We seek the share of Se replaced by Te for which the calculated mean nearest-neighbour distance of ZnSe (zinc blende) equals 2.441 Å within 0.009 Å. All runs use PET-OMAD-S in UPET 0.3.1. The admissible settings are 0, 25, 50, 75 and 100 %, and no values between them are computed.

The search starts at 100 %. The result there is 2.630 Å. An extreme setting was used first, and the value it produced is above the target. Because no setting lies further out, the search proceeds inward to 75 %, which gives 2.535 Å. A linear estimate gives about 50 %. The next run uses the nearest available setting, 50 %, and yields 2.507 Å. The value moved toward the target without reaching it, so we continue to 0 %. The result is 2.440 Å. This agrees with the target of 2.441 Å to within the tolerance, which ends the search after four runs. Linear interpolation between the runs places the exact value 2.441 Å at roughly 0.7 %.